**Tuning the Fermi velocity of NiPtRu2 (P4mm) by biaxial strain in the (001) plane**

At what biaxial strain in the (001) plane does NiPtRu2 (P4mm) have a Fermi velocity of 3.373 ×10⁵ m/s, within 0.030 ×10⁵ m/s? Calculations with PBEsol in Elk answer this. Relaxed structures served as input, obtained beforehand with PBE. The data cover the settings -2.4, -1.2, 0, +1.2 and +2.4 % and no others.

Starting at -1.2 % yields 3.796 ×10⁵ m/s. The result exceeds the target. To find the direction, a second run follows at +1.2 % and yields 3.495 ×10⁵ m/s. A straight line through the last two runs reaches the target at about +2.2 %. The nearest available setting is +2.4 %, which gives 3.386 ×10⁵ m/s. With that, the result lies within the tolerance, and the search stops after three runs.